Determination of the biaxial strain in the (0001) plane at which W3MoS8 (P-6m2) attains a given band gap

The question to be answered is at which biaxial strain in the (0001) plane the band gap of W3MoS8 (P-6m2) reaches 0.79 eV, within 0.04 eV. It is answered by calculations with GFN1-xTB in tblite 0.8.0. It is assumed that runs are possible at -1.2, 0, +1.2 and +2.4 % and at no other settings.

At -1.2 %, the calculation yields 1.08 eV.

A result that is too high was obtained at the extreme setting used first. Hence only the settings on the remaining side need be considered. With +1.2 %, the value 0.57 eV is found.

A straight line through the last two runs reaches the target at about +0.2 %. The nearest available setting is 0 %, which gives 0.81 eV.

Since this lies within the tolerance, no further run is needed.